The question is which biaxial strain in the (010) plane gives WMo2Si6 (C222) a volume per atom of 13.662 Å³, allowing a deviation of 0.010 Å³. I answer it with SevenNet 0.13.0, at the SevenNet-0 level. Only the settings -1.5, -0.75, 0, +0.75 and +1.5 % are open to calculation.

I start at +1.5 % and obtain 13.737 Å³. The value so far is too high. Since stretching a crystal usually gives it more volume, I move to 0 %, which gives 13.586 Å³. The linear estimate through the last two points is +0.75 %. Taking the nearest available setting, +0.75 %, I obtain 13.660 Å³. This is within the tolerance, so I stop here.